## A search over crystals of space group R-3c for a chosen value of band gap

Our task is to find, among 10 crystals of space group R-3c, a crystal whose band gap is 2.237 eV, within 0.100 eV. Each candidate is calculated in turn with PBE, using ABINIT. We did not relax the structures with the same method: that step had already been done with PBEsol.

For every candidate the mean atomic mass is known beforehand, and we list it below.

```json
[
  {"candidate": "Cs6Cl4O", "mean atomic mass (u)": 87},
  {"candidate": "LiBiO3", "mean atomic mass (u)": 53},
  {"candidate": "Al2O3", "mean atomic mass (u)": 20},
  {"candidate": "ZnCO3", "mean atomic mass (u)": 25},
  {"candidate": "Sc2O3", "mean atomic mass (u)": 28},
  {"candidate": "Sr3LiSbO6", "mean atomic mass (u)": 44},
  {"candidate": "InBO3", "mean atomic mass (u)": 35},
  {"candidate": "Ga2O3", "mean atomic mass (u)": 37},
  {"candidate": "Lu2O3", "mean atomic mass (u)": 80},
  {"candidate": "In2O3", "mean atomic mass (u)": 56}
]
```

To choose the next candidate, we use a trend seen in earlier results for crystals of space group R-3c: where the mean atomic mass is higher, the band gap is mostly smaller.

First we calculate Al2O3 and find 6.129 eV. Too high, then, and so the next candidate should have a higher mean atomic mass. We take Lu2O3 (80 u) and find 4.089 eV. The result is above the target. We therefore try Cs6Cl4O, with a higher mean atomic mass of 87 u, and obtain 2.291 eV. That is close enough to the target of 2.237 eV, so this crystal is our answer.